## Finding the strain along [0001] under uniaxial stress that gives ScInN2 (P3m1) its target volume per atom

Task for ScInN2 (P3m1): tune the strain along [0001] under uniaxial stress until the volume per atom hits 14.842 Å³, within 0.010 Å³. All runs use SevenNet-l3i5 in SevenNet. We can run the calculations only at -3.6, -2.4, -1.2 and 0 %.

The run at 0 % gives 14.991 Å³.

We know that stretching a crystal usually gives it more volume. With the value too high, the next setting is −1.2 %, and it returns 14.924 Å³.

Drawing a straight line through the last two points puts the target near −2.7 %. At −2.4 %, the nearest option, we obtain 14.848 Å³.

That is within the tolerance. The search takes three runs in total.